# Which of the crystals of space group Cm has the wanted maximum zone-centre phonon frequency without LO shift

Among 11 crystals of space group Cm, I looked for one with a maximum zone-centre phonon frequency without LO shift of 423 cm⁻¹, within 20 cm⁻¹. I calculated the maximum zone-centre phonon frequency without LO shift with PET-OMat-S in UPET, one candidate at a time.

Each candidate's bulk modulus is known from earlier calculations and is given in the following table.

\begin{tabular}{lr}
\hline
candidate & bulk modulus (GPa) \\
\hline
Nb3Si3C5 & 210.1 \\
Sc2AlInN4 & 192.1 \\
NbW2Si5Ge & 190.6 \\
Mg2ZnHg2Te5 & 35.0 \\
B3SbAsP & 122.6 \\
TiTaNb2O8 & 161.3 \\
Mg3Zn2Se2S3 & 54.8 \\
NbBiSe4 & 14.3 \\
Al2GaIn2P5 & 70.8 \\
In4AuSb5 & 39.1 \\
MgZn2HgTe4 & 37.4 \\
\hline
\end{tabular}

Among crystals of space group Cm, the earlier calculations mostly pair a higher bulk modulus with a higher maximum zone-centre phonon frequency without LO shift. I applied this rule only to crystals of space group Cm when choosing the next candidate. I started with MgZn2HgTe4, whose maximum zone-centre phonon frequency without LO shift came out as 263 cm⁻¹. Too low. I picked Al2GaIn2P5 next, with a higher bulk modulus of 70.8 GPa, and obtained 423 cm⁻¹. Al2GaIn2P5 gives 423 cm⁻¹, close enough to 423 cm⁻¹. In total I needed two runs.